Search among crystals of space group P-3m1 that contain tellurium for a given elastic constant C12

Which of these 12 crystals of space group P-3m1 that contain tellurium reaches an elastic constant C12 of 51.3 GPa within 1.0 GPa? Running them in turn with SevenNet-l3i5 in SevenNet 0.13.0.

Below is the mean nearest-neighbour distance for every candidate, taken from earlier calculations.

| candidate | mean nearest-neighbour distance (Å) |
|---|---|
| In3Te2S | 2.994 |
| Ge2SnTeSe2 | 2.918 |
| SnPb2TeSe2 | 3.107 |
| Pb3Te2S | 3.158 |
| Al3Te2S | 2.753 |
| Nb4BPTe2 | 2.518 |
| Zn2SnTeSe2 | 2.778 |
| Ga3Te2S | 2.781 |
| CdPb2Te3 | 3.180 |
| Ag3Bi2SbTe6 | 3.060 |
| Sn3Te2S | 3.066 |
| ZnCoTe2 | 2.668 |

Among crystals of space group P-3m1 that contain tellurium, earlier results link a larger mean nearest-neighbour distance to a lower elastic constant C12 in most cases. The choice follows this.

First candidate: Sn3Te2S. Elastic constant C12: 26.6 GPa. Under target, so smaller mean nearest-neighbour distance next. Candidate Zn2SnTeSe2, mean nearest-neighbour distance 2.778 Å. Result: 42.4 GPa. Linear estimate for mean nearest-neighbour distance: 2.616 Å. ZnCoTe2 is closest among those left, with 2.668 Å. Value 51.5 GPa. The crystal we looked for is found. The search ends.